# Which biaxial strain in the (110) plane gives AlCu (P4/mmm) the wanted mean nearest-neighbour distance

The question is at which biaxial strain in the (110) plane the mean nearest-neighbour distance of AlCu (P4/mmm) reaches 2.5608 Å, within 0.0030 Å. I answered it with PBEsol calculations in SIESTA 5.4.2. Runs are possible only at -2, -1, 0, +1 and +2 %.

I started at +1 %, which gives 2.5872 Å. The value so far is too high. Since stretching a crystal usually moves its atoms apart, the next run was 0 %, which gave 2.5850 Å. Since the last step helped but not enough, the next setting is -2 %, which gives 2.5335 Å. A straight line through the last two runs reaches the target at about -0.9 %. The nearest available setting is -1 %, which gives 2.5593 Å. That is within the tolerance of the target, so the search ends here.